Strain along [100] under uniaxial stress needed to reach a target minimum direct gap in In2SiGeO7 (Cm)

At which strain along [100] under uniaxial stress does the minimum direct gap of In2SiGeO7 (Cm) reach 2.557 eV, within 0.008 eV? This is answered here by calculations with PBEsol in Quantum ESPRESSO. The runs were limited to -1.5, -0.75, 0, +0.75 and +1.5 %, and any answer has to be chosen from among these settings.

At +0.75 %, the starting point, the result is 2.459 eV. The value falls short of the target, but from one run the direction cannot be known. A second run at +1.5 % gives 2.429 eV. A linear estimate from the last two results puts the target near -1.70 %. We run the closest available setting, -1.5 %, and obtain 2.573 eV. The results at -1.5 % and +0.75 % bracket the target. A run at 0 %, in between, gives 2.494 eV. The runs at -1.5 % and 0 % lie on either side of the target. At -0.75 %, between them, the value is 2.531 eV. No available setting meets the target. Of the neighbouring settings -1.5 % and -0.75 %, whose results bracket 2.557 eV, neither is close enough, and -1.5 % comes nearest with 2.573 eV. Linear interpolation between them puts the target at about -1.21 %.

Each run mentioned above appears in the table below, listed in the order of execution.

| strain (%) | minimum direct gap (eV) |
|---|---|
| 0.75 | 2.459 |
| 1.5 | 2.429 |
| -1.5 | 2.573 |
| 0 | 2.494 |
| -0.75 | 2.531 |